# Screening crystals that contain gallium for a given longitudinal speed of sound

The aim is to find, among 13 crystals that contain gallium, a crystal with a longitudinal speed of sound of 4.275 km/s, to within 0.090 km/s. Each candidate is calculated in turn with PET-OMat-S in UPET 0.3.1.

Each candidate's mean atomic mass is known in advance. The table gives it.

| candidate | structure | mean atomic mass (u) |
|---|---|---|
| AlGaIn2Se4S2 | P1 | 70.6 |
| Al2GaIn2P5 | Cm | 50.8 |
| Ga5As4N | Imm2 | 66.2 |
| Ti2GaFe3 | P6_3/mmc | 55.5 |
| GaIn2Sb2P | P3m1 | 95.6 |
| AlGa2In3As6 | P1 | 80.0 |
| Ga4SbAs3 | P6_3mc | 78.2 |
| Ga5AsN4 | R3m | 48.0 |
| Y5Ga2N7 | R3m | 48.7 |
| Ga2InAs2P | I-4m2 | 72.5 |
| Al2Ga2Sb3P | Cmm2 | 73.7 |
| RbGa6Au4 | P-6m2 | 117.4 |
| Ta3BeGa | Cmmm | 124.3 |

Within crystals that contain gallium, earlier results link a higher mean atomic mass to a lower longitudinal speed of sound in most cases. I let this steer the search.

The first candidate is Y5Ga2N7, and its longitudinal speed of sound comes out as 5.705 km/s.

The result is above the target. Next is GaIn2Sb2P, whose mean atomic mass is higher at 95.6 u. It gives 3.803 km/s.

A straight line through the last two results puts the target at a mean atomic mass of about 84.0 u. Of those left, AlGa2In3As6 comes nearest (80.0 u), and it gives 4.312 km/s.

The result is close enough to 4.275 km/s. I take this crystal as the answer.